Finding the biaxial strain in the (001) plane at which Fe6Co2Ni3Pt (Pm) reaches a given density

The problem is to find the biaxial strain in the (001) plane at which the density of Fe6Co2Ni3Pt (Pm) reaches 9.60 g/cm³, within 0.01 g/cm³. Calculations with SevenNet-0 in SevenNet are used to answer it. The admissible settings for a run are -1.2, 0, +1.2 and +2.4 %. No other values can be treated.

A first calculation at 0 % gives a value of 9.69 g/cm³. We know from physics that stretching a crystal usually lowers its density. With the present value too high, the appropriate next setting is +1.2 %, and the calculation there gives 9.64 g/cm³. A straight line through the last two runs reaches the target at about +2.2 %. The nearest available setting is +2.4 %, which gives 9.60 g/cm³. This agrees with the target within the tolerance, and the search concludes.